### Finding the thickness of a film with (110) faces that gives MnPd (CsCl type) a chosen net spin moment per atom

This search looks for the thickness of a film with (110) faces that gives MnPd (CsCl type) a net spin moment per atom of 2.307 μB, to within 0.005 μB. Each run is a PBEsol calculation in GPAW. Calculations are available only at 4.3, 8.7, 13 and 17.4 Å.

The first run is made at 17.4 Å. The result is 2.207 μB. A result that is too low at an extreme setting leaves settings on one side only. The search therefore continued with 13 Å. This run gave 2.214 μB.

The last step went the right way but not far enough. The next run is at 4.3 Å, further on. It gives 2.304 μB. The search ends at 4.3 Å. The value there is 2.304 μB, which meets the target.